This entry records a search for the share of Sn replaced by Ge at which SnSe (Pnma) has a lattice parameter a of 11.7286 Å, to within 0.0300 Å. All runs use rev-vdW-DF2 in VASP. It should be recorded that runs were possible at 0, 25, 62.5, 87.5 and 100 % and at no other settings.

At 100 %, the result was 11.0712 Å. Because the first run was made at the extreme setting and its result was too low, the search can proceed in one direction only. The run at 87.5 % followed and gave 11.1637 Å.

A linear estimate from the last two results places the target near 11 %. The run at 0 %, the closest setting available, gave 11.7161 Å. The target is thus met within the tolerance, and the search concludes.